Setting the change in volume per atom of WSi2 (I4/mmm) through the pressure

For WSi2 (I4/mmm), the aim is to find the pressure at which the change in volume per atom becomes -7.4 %, within 0.3 %. This was done with r2SCAN, using GPAW. Keep in mind that we can run it at 5, 10, 15 and 20 GPa, and at no other setting.

The first run, at 10 GPa, gave -3.9 %. That is too high, and from one run alone it isn't clear which way to go, so the second run was at 15 GPa. It gave -5.6 %. Going by a straight line through the last two points, the target should be reached near 20.3 GPa. The nearest available setting, 20 GPa, gave -7.2 %. This result is close enough to -7.4 %, so no further runs are needed. The search took three runs in total.